For Al4SbAs2P (Pmm2), the strain along [100] under uniaxial stress is sought at which the minimum direct gap equals 1.07 eV within 0.01 eV. The search uses rSCAN as implemented in VASP. The available runs are restricted to 0, +0.8, +1.6 and +2.4 %.

Run one is made at +1.6 % and gives 1.15 eV. That is too high, but which way to go is not yet known from one run. A trial at +2.4 % gives 1.17 eV. Since the value moved further from the target, the next run goes the other way, to +0.8 %. The result is 1.11 eV. Fitting a straight line to the last two results puts the target at roughly -0.27 %. The closest setting that can be used is 0 %, and it gives 1.07 eV. With this the target of 1.07 eV is met to within tolerance, and no further runs are needed.